Task: among 11 crystals of space group P-3m1, find one with a volume per atom of 25.06 Å³ to within 0.40 Å³. Candidates are calculated one after another with PBE in VASP 6.6.1. The mean atomic mass of each candidate is already known:

| candidate | mean atomic mass (u) |
|---|---|
| Cs3Ga | 117 |
| Zr2Si3 | 53 |
| LiIn4 | 93 |
| MgCdSe2 | 74 |
| Nd2RhSb2 | 127 |
| Al3WO2 | 49 |
| Mg5Se | 33 |
| Sn2Bi2S | 137 |
| Si2As3 | 56 |
| Na2Te2H | 60 |
| PdPtSe2 | 115 |

Among crystals of space group P-3m1, a higher mean atomic mass mostly goes with a larger volume per atom in earlier results. We use that to guide the choice. Starting with Mg5Se: 24.39 Å³. Below target. Next is Zr2Si3, with a higher mean atomic mass (53 u). Result: 18.82 Å³. Not what the rule of thumb predicted: Zr2Si3 is further off. Mean atomic mass isn't everything here. On to the next. Since the value falls short, we look for a higher mean atomic mass. Na2Te2H has 60 u, and its result is 28.86 Å³. Going by a linear estimate, the target sits at a mean atomic mass of about 57 u. We ran Si2As3 (56 u), the closest left, and got 24.95 Å³. That matches 25.06 Å³ within the tolerance, so this is our crystal.